Finding the biaxial strain in the (001) plane that gives ZnCoNiSn (P4mm) a target strain normal to the plane

This workflow looks for the biaxial strain in the (001) plane that brings the strain normal to the plane of ZnCoNiSn (P4mm) to -2.45 %, with a tolerance of 0.30 %. The calculations use PBE in VASP 6.6.1. Calculations are possible at -2.4, -1.2, +1.2 and +2.4 %. Settings in between these values are not covered.

Starting at -1.2 %, the calculation returns 1.43 %. A result that is too high can be corrected with a known relation, namely that a crystal that is stretched in a plane usually gets thinner across it. Following it, the search continues at +2.4 %, which gives -2.57 %. The search is complete after two runs, because this value is within the tolerance. An interpolation between the runs puts the point of exactly -2.45 % at about +2.29 %.